The question is which of 12 crystals of space group C2/m has a formation energy of -1.3840 eV/atom, within 0.0900 eV/atom. The formation energy is calculated with r2SCAN in VASP, one candidate at a time.

For each candidate, the mean nearest-neighbour distance is known from earlier calculations and appears in the following table.

```
candidate  mean nearest-neighbour distance (Å)
Ta2I                                    2.7317
SiGe3O8                                 1.8226
LiNbSe3                                 2.5970
SnPb3Te4                                3.2228
TaW2Si6                                 2.6237
Ti4NbN5                                 2.1083
Ga4GeO8                                 1.8551
Cd3Ag2Sn                                2.9885
ZrNb3N4                                 2.1851
BiS2                                    2.4227
HfWO5                                   1.8899
WSnTe3Se                                2.6985
```

Earlier results for crystals of space group C2/m show that those with a larger mean nearest-neighbour distance mostly have a higher formation energy, and this guides the choice of candidates.

Calculation starts with SiGe3O8, whose formation energy comes out at -2.1126 eV/atom.

Since the result falls short of the target, the next choice is Ti4NbN5, whose mean nearest-neighbour distance of 2.1083 Å is larger. It yields -1.8170 eV/atom.

A linear estimate from the last two results places the target near a mean nearest-neighbour distance of 2.5268 Å. The closest remaining candidate is LiNbSe3 (2.5970 Å), which yields -0.9597 eV/atom.

The last two results, taken along a straight line, suggest a mean nearest-neighbour distance of roughly 2.3551 Å. Among the candidates left, BiS2 with 2.4227 Å is the closest match and gives -0.3451 eV/atom.

Contrary to the rule of thumb, BiS2 takes the value further from the target, which shows that the mean nearest-neighbour distance alone does not decide it. The search goes on. The next candidate, ZrNb3N4, has a smaller mean nearest-neighbour distance of 2.1851 Å, chosen because the last result was too high. Its result is -1.3938 eV/atom.

With this result the crystal sought is found, and no further candidates are examined.